## Dependence of the volume per atom of W2MoSe3S3 (Cm) on biaxial strain in the (001) plane

Target: volume per atom of W2MoSe3S3 (Cm) equal to 17.677 Å³ ± 0.040 Å³, varying the biaxial strain in the (001) plane. Method: GFN1-xTB, run in tblite. Runs can be performed at -1.5, -0.75, 0, +0.75 and +1.5 %, and at no other setting.

A first calculation at 0 % returns 18.032 Å³. It is known that stretching a crystal usually gives it more volume. With the present value too high, the next run uses -0.75 % and gives 17.811 Å³.

A straight line through the last two runs reaches the target at about -1.20 %. The nearest available setting is -1.5 %, which gives 17.591 Å³. The target 17.677 Å³ is bracketed by the results for the adjacent settings -1.5 % and -0.75 %, and neither result is within the tolerance. Of the two, -1.5 % comes closer, at 17.591 Å³. Interpolating linearly, the target would be reached near -1.21 %.

The runs are summarized in the following table, in chronological order.

| strain (%) | volume per atom (Å³) |
|---|---|
| 0 | 18.032 |
| -0.75 | 17.811 |
| -1.5 | 17.591 |